We want to find the thickness of a film with (010) faces at which NiPtRu2 (C2/m) has a mean nearest-neighbour distance of 2.4980 Å, give or take 0.0020 Å. The runs use PBE in the unnamed code. Only the following settings are available for runs: 4, 5.4, 6.7 and 8.1 Å.

To begin, we calculate at 6.7 Å. The result is 2.5373 Å.

That is too high, and one run does not tell us which way to go, so we try 8.1 Å next. It gives 2.5403 Å.

That moved away from the target. We go the other way, to 5.4 Å, and get 2.5013 Å.

We are getting closer but are not there yet, so we continue to 4 Å and obtain 2.4967 Å.

This meets the target within the tolerance. The search took four runs in total.